Which of the crystals of three elements has the basal-plane Drude plasma energy we need

The question for this entry: which of 11 crystals of three elements has a basal-plane Drude plasma energy of 2.782 eV, within 0.200 eV? We calculate the basal-plane Drude plasma energy with r2SCAN in VASP 6.6.1, one candidate at a time. The table below lists the Fermi velocity of each candidate, taken from earlier calculations.

| candidate | mean Fermi velocity (×10⁵ m/s) |
|---|---|
| TaSiC2 (P3m1) | 3.39 |
| La2CuAg (P4/mmm) | 4.24 |
| ZrWC2 (P-6m2) | 3.06 |
| TiMoC (P3m1) | 2.04 |
| InAg2Sn (P4/mmm) | 11.90 |
| AlWN2 (P3m1) | 2.40 |
| HfTaCu2 (P-6m2) | 3.03 |
| InAg2Au (P4/mmm) | 12.36 |
| AgAu2Sn (P4/mmm) | 10.41 |
| TaSiC2 (R3m) | 3.79 |
| Cu2AgPt (I4/mmm) | 9.34 |

To pick candidates we lean on earlier results for crystals of three elements: those with a higher Fermi velocity mostly have a higher basal-plane Drude plasma energy. Our first calculation is for AgAu2Sn: 6.976 eV. Above target, so we go to ZrWC2, whose Fermi velocity is lower at 3.06 ×10⁵ m/s. Result: 2.849 eV. That is close enough to 2.782 eV, and this crystal is the one we were after.